This search determines the biaxial strain in the (0001) plane that brings the minimum direct gap of CaZn2P2 (P-3m1) to 1.23 eV, within 0.03 eV. Calculations use LDA and are performed in CP2K. Runs are available only at the following settings: -2, -1, 0, +1 and +2 %.

Starting at 0 %, the result is 0.99 eV. Result too low. To establish the direction, the next run is at +2 %: 0.61 eV. A straight line through the last two runs reaches the target at about -1.3 %. The nearest available setting is -1 %, which gives 1.14 eV. The change was in the right direction but too small. Continuing to -2 % gives 1.30 eV. Since the target of 1.23 eV lies between the results for the adjacent settings -2 % and -1 %, and neither is within the tolerance, the search stops here. Best result: -2 %, with 1.30 eV. The straight line joining both results crosses the target at roughly -1.6 %.